At which pressure does the density of HfSi2GeO8 (Pmmm) reach 6.467 g/cm³, within 0.020 g/cm³? Calculations with MACE-MPA-0+D3(BJ) in MACE 0.3.16 answer this. Calculations can be done at 0, 5, 10 and 20 GPa and at no other setting.

Starting at 0 GPa, the result is 6.344 g/cm³. It is known that pressure raises the density. With the current value too low, the search continues at 5 GPa, which yields 6.470 g/cm³.

This agrees with 6.467 g/cm³ to within the tolerance, and the search is complete. By interpolation between the runs, exactly 6.467 g/cm³ corresponds to about 4.88 GPa.